### Finding the strain along [010] under uniaxial stress at which Si2GeSnO8 (P2/m) reaches a target minimum direct gap

Here the strain along [010] under uniaxial stress is varied until the minimum direct gap of Si2GeSnO8 (P2/m) comes to 2.627 eV, allowing 0.010 eV either way. Each run is an r2SCAN calculation in VASP 6.6.1. Before these calculations, the structures had been relaxed with a different method, PBE. Of all the settings one might want, only 0, +1, +2 and +3 % can actually be computed.

At 0 % the result is 2.833 eV.

At an end of the range, the first value was too high. There is nothing further out to try, so the search steps inward to +1 %, where the value is 2.763 eV.

Fitting a straight line to the last two runs gives roughly +2.9 %. Taking the nearest available setting, +3 %, the result is 2.623 eV.

That falls within the tolerance around the target, which ends the search.